At which strain along the line at right angles to a shortest lattice vector under uniaxial stress does the film height of Ta2PdSe3S3 (single layer) come to 3.67 Å, within 0.01 Å? The question is addressed by calculations with PBE, carried out in VASP 6.6.1. Because the runs were restricted to 0, +1.2, +2.4 and +4.8 %, intermediate settings are not considered here.

The search begins at +1.2 %, where the result is 3.75 Å. Because the value exceeds the target and one run gives no direction, the next calculation is made at 0 %, with the result 3.77 Å.

According to a linear estimate from the last two runs, the target lies at about +6.0 %. A run at the nearest available setting, +4.8 %, gives 3.67 Å. With this value inside the tolerance, no further runs are needed.